Calculations with PBE+D3(BJ) in VASP are used to find the strain along [001] under uniaxial stress at which the volume per atom of W3MoTe4Se4 (Pmm2) matches 22.495 Å³, with a tolerance of 0.020 Å³. Runs were possible at -1, 0, +1 and +2 % only, and the discussion below is confined to these settings.

The first calculation, at 0 %, gives 22.220 Å³. At +1 %, the calculation gives 22.354 Å³. This setting was selected because the preceding value was too low and because stretching a crystal usually gives it more volume. Drawing a straight line through the two most recent results, the target would be met at approximately +2.1 %. The calculation is therefore made at +2 %, the nearest available setting, and gives 22.489 Å³. This lies within the tolerance, and the search therefore ends after three runs.

In summary, the complete sequence of runs is set out in the following table.

```
strain (%)	volume per atom (Å³)
0	22.220
1	22.354
2	22.489
```